**AlGaSbAs (P3m1): biaxial strain in the (0001) plane required for a target minimum direct gap**

The question is at which biaxial strain in the (0001) plane the minimum direct gap of AlGaSbAs (P3m1) reaches 0.34 eV, within 0.01 eV. Calculations with PBE+D3(BJ) in VASP 6.6.1 answer it. Calculations are available only at -2, -1, 0 and +1 %.

The initial run at -2 % yields 0.38 eV. The value from the first run, made at an extreme setting, exceeds the target. With the search thus confined to one side, 0 % follows and gives 0.28 eV.

By a linear estimate from the last two runs, the target lies at about -1.2 %. The nearest setting, -1 %, yields 0.34 eV. The result meets the target of 0.34 eV within the tolerance, so the search stops here.